The pressure at which Zr (hcp) reaches a given c-axis Drude plasma energy

The task is to find the pressure at which Zr (hcp) has a c-axis Drude plasma energy of 4.77 eV, within 0.03 eV. The runs use PBEsol in VASP. Runs can be made only at 0, 2, 4 and 8 GPa. Settings in between cannot be run.

The search begins at 0 GPa, with a result of 4.50 eV. The first run used a setting at one end of the range. Its result was too low. Only settings on one side remain. The next run uses 2 GPa and gives 4.63 eV. From the last two runs, a straight line puts the target at about 4.2 GPa. At 4 GPa the value is 4.77 eV. That meets the tolerance, and the search stops after three runs.